Sought: the biaxial strain in the (10-10) plane at which SiGe13 (R3m) has a volume per atom of 22.409 Å³, within 0.100 Å³. Calculations with Tersoff in LAMMPS 22 Jul 2025. Runs are possible only at -3, -1.5, 0, +1.5 and +3 %.

At +1.5 %: 22.945 Å³.

It is known that stretching a crystal usually gives it more volume. With the value too high, this favours 0 %, which gives 22.426 Å³.

Done: 0 %, 22.426 Å³, after two runs.